At which biaxial strain in the (001) plane does TaNb2AsO10 (Pm) reach a volume per atom of 14.7 Å³, within 0.1 Å³? We answer this with r2SCAN calculations in VASP 6.6.1. Only the settings -2.25, -1.5, -0.75 and 0 % are available for runs.

Starting at −0.75 %, the calculation yields 15.1 Å³.

Next comes −2.25 %, chosen because stretching a crystal usually gives it more volume and the value so far is too high. This run gives 14.7 Å³.

Since this falls within the tolerance, no further run is needed.